The aim of this series is to determine at which strain along [010] under uniaxial stress the transverse strain of TaW2Mo (P2/m) reaches -0.57 %, within 0.06 %. Calculations with PBE in CP2K are used to answer this. The available settings are limited to -2, -1, +1 and +2 %, and calculations at intermediate values are not possible.

The initial run was made at -2 % and produced 0.65 %.

It is established that a crystal that is stretched in one direction usually shrinks across it. Given that the value so far is too high, the next setting to examine is -1 %, and its result is 0.32 %.

A straight line through the last two runs reaches the target at about +1.7 %. The nearest available setting is +2 %, which gave -0.59 %.

The search is therefore complete, having required three runs in total.